# Finding the strain along [0001] under uniaxial stress that gives SnGeSiC (R3m) a chosen mean nearest-neighbour distance

The task: find the strain along [0001] under uniaxial stress at which SnGeSiC (R3m) has a mean nearest-neighbour distance of 2.0927 Å, to within 0.0009 Å. We compute with PBEsol in GPAW. The set of possible settings consists of -2, -1, 0, +1 and +2 % and nothing in between.

We start at 0 % and obtain 2.0968 Å. We know that stretching a crystal usually moves its atoms apart. With the current value too high, this points to -2 %, which yields 2.0878 Å. A linear estimate puts the target at about -0.9 %. The closest available setting is -1 %, which yields 2.0923 Å. This matches the target 2.0927 Å within the tolerance, so no further run is needed. The search uses three runs.